At which biaxial strain in the (100) plane does the strain normal to the plane of ZnAg6Sn (Pmm2) come to 1.261 %, to within 0.200 %? Calculations with PET-OMAD-S in UPET 0.3.1 are used to find out. Calculations are available only at the following settings: -2.4, -1.2, +1.2 and +2.4 %.

The first run, at -2.4 %, gives 2.300 %.
The current result is too high. Since a crystal that is stretched in a plane usually gets thinner across it, the next run uses -1.2 %, on the side this indicates. It gives 1.129 %.
This is within the tolerance, and the search ends.
By interpolation between the calculated points, exactly 1.261 % corresponds to roughly -1.34 %.